# ZrHfO4 (P-4m2): setting the mean nearest-neighbour distance by biaxial strain in the (001) plane

Goal: find the biaxial strain in the (001) plane at which the mean nearest-neighbour distance of ZrHfO4 (P-4m2) reaches 2.0760 Å, within 0.0020 Å. Calculations with PBE in VASP are used to answer this. Available settings for the runs: -1.2, 0, +1.2 and +2.4 %, and no others.

First run at 0 %: 2.0717 Å. Result too low at this point. It is known that stretching a crystal usually moves its atoms apart. Following that, +1.2 % was tried and gave 2.0833 Å. Search ends without a match. The target of 2.0760 Å lies between the results for 0 % and +1.2 %, which are neighbouring settings, but neither is within tolerance. Closest is 0 % at 2.0717 Å. A straight line between the two results reaches the target at about +0.4 %.